Finding among crystals of three elements a crystal with a given elastic constant C33

The target is an elastic constant C33 of 383.0 GPa, within 10.0 GPa, and the candidates are 12 crystals of three elements. Calculations with SevenNet-l3i5 in SevenNet are run for one candidate after another.

The table below lists the volume per atom of each candidate, taken from earlier calculations.

| candidate | structure | volume per atom (Å³) |
|---|---|---|
| PdPtGe | P-62m | 15.778 |
| Tl3BiSe3 | R3m | 32.924 |
| Fe2Ag3Pd3 | P4mm | 15.472 |
| NaAlSi | P4/nmm | 20.811 |
| YAgSe2 | P3m1 | 28.805 |
| CoCu2Ag | R3m | 13.352 |
| YSc2N3 | P-3m1 | 12.608 |
| In3AsP2 | P3m1 | 27.452 |
| BeGeAs2 | R3m | 20.399 |
| Ge4SeS7 | R3m | 20.520 |
| KBiF6 | P4_2/mcm | 18.810 |
| TiNb2N3 | P-3m1 | 10.587 |

Among crystals of three elements, a larger volume per atom has mostly gone with a lower elastic constant C33 in earlier results. This trend guides the choice of candidates.

Starting with In3AsP2, the calculated elastic constant C33 is 103.2 GPa.

The result is below the target. The search therefore moves to a crystal with a smaller volume per atom, CoCu2Ag (13.352 Å³), which gives 247.9 GPa.

The last result falls short of the target, so TiNb2N3 is calculated next, with a smaller volume per atom of 10.587 Å³. It gives 406.1 GPa.

From the last two points, a straight line predicts a volume per atom of roughly 10.991 Å³. The nearest remaining crystal is YSc2N3, with 12.608 Å³. It yields 353.2 GPa.

The search ends here without a match. Judging by the results so far and the rule that guided the search, the wanted crystal should have a volume per atom between 10.587 Å³ and 12.608 Å³, yet none of the untried candidates falls in that range. The closest result came from TiNb2N3, at 406.1 GPa.